## Formation energy among crystals that contain silicon

Here the target is a formation energy of -2.0171 eV/atom, within 0.1000 eV/atom. There are 14 crystals that contain silicon to choose from. We work through them one at a time with PBEsol in VASP 6.6.1. The table shows the mean nearest-neighbour distance for every candidate, taken from earlier calculations.

```
candidate     structure  mean nearest-neighbour distance (Å)
AlAgSiTe4           I-4                                2.586
TaMoSi2Ge2           Cm                                2.644
Ti2SiGeO8         I-4m2                                1.734
Ta2V2Si4As3P       I4mm                                2.529
CaIrSi3            I4mm                                2.497
Si4GeSnO12         C222                                1.642
NiPt5Si3           Amm2                                2.390
SiPbSb2             R3m                                2.749
SiCO4             P-3m1                                1.458
Pt4Si3Ge             Cm                                2.429
CoPd2Si6          P-3m1                                2.360
HfSi3O8              P3                                1.644
Si6SnPb             R3m                                2.443
TiVSi2             R-3m                                2.447
```

Among crystals that contain silicon, a larger mean nearest-neighbour distance mostly goes with a higher formation energy. We use this to choose the next candidate.

Our first choice is TaMoSi2Ge2. The calculation gives -0.3853 eV/atom.

This is above the target. Next comes Ti2SiGeO8, whose mean nearest-neighbour distance is smaller: 1.734 Å. It gives -2.6103 eV/atom.

The value falls short. We choose CoPd2Si6 next, since its mean nearest-neighbour distance, 2.360 Å, is larger. It gives -0.3918 eV/atom.

Consider where the search has led. The rule we followed, together with the results, puts the mean nearest-neighbour distance of the wanted crystal between 1.734 Å and 2.360 Å. We have no untried candidate in that range, so the search stops. Of all the results, that of Ti2SiGeO8 came nearest, at -2.6103 eV/atom.